## Finding the biaxial strain in the (010) plane that gives SiGe (Pmma) a chosen density

The question is this. At what biaxial strain in the (010) plane does the density of SiGe (Pmma) reach 3.83 g/cm³, within 0.01 g/cm³? We answer it with PBEsol calculations in VASP. Calculations can be run at 0, +1, +2 and +3 %, and at no other setting.

Run one, at 0 %, returns 3.93 g/cm³. The result so far is too high. Physics gives a guide here: stretching a crystal usually lowers its density. Following it, we choose +2 % and obtain 3.81 g/cm³.

Somewhere between 0 % and +2 % the target is reached. The next run, at +1 %, gives 3.87 g/cm³. The search ends without a match. Results for the neighbouring settings +1 % and +2 % bracket 3.83 g/cm³, but neither is close enough. We keep +2 %, which gives 3.81 g/cm³. A straight line between them meets the target near +1.7 %.